I sought the biaxial strain in the (001) plane at which the mean nearest-neighbour distance of CaLiN (Pnma) reaches 2.1665 Å within 0.0030 Å, using PET-OMat-S calculations in UPET. Calculations can be carried out only at the following settings: -2, -1, 0, +1 and +2 %.

My first run used 0 % and gave a value of 2.1993 Å. Given that stretching a crystal usually moves its atoms apart, and that the value so far was too high, the appropriate next setting was −1 %. At this setting I found 2.1835 Å. The last two runs, joined by a straight line, point to about −2.1 %. At −2 %, the closest available setting, I obtained 2.1678 Å. The result agrees with the target within the tolerance, and the search was complete after three runs.

Below, each of the runs described above appears in the order in which I performed it.

\begin{tabular}{lr}
\hline
strain (\%) & mean nearest-neighbour distance (Å) \\
\hline
0 & 2.1993 \\
-1 & 2.1835 \\
-2 & 2.1678 \\
\hline
\end{tabular}